## Search over strain along [1-100] under uniaxial stress for a target density of MoN (P6_3mc)

At which strain along [1-100] under uniaxial stress does MoN (P6_3mc) reach a density of 9.093 g/cm³, within 0.007 g/cm³? This is determined by calculations with r2SCAN in VASP. Runs exist for -3, -2, -1 and 0 % only. Other settings are not covered.

Run 1: 0 %, result 9.049 g/cm³. The current value is too low. Since stretching a crystal usually lowers its density, the next setting is -2 %, which gives 9.139 g/cm³. The last two runs, joined by a straight line, give an estimate of -1.0 %. At -1 %, the nearest setting available, the result is 9.092 g/cm³. That lies within the tolerance, so no further runs are made.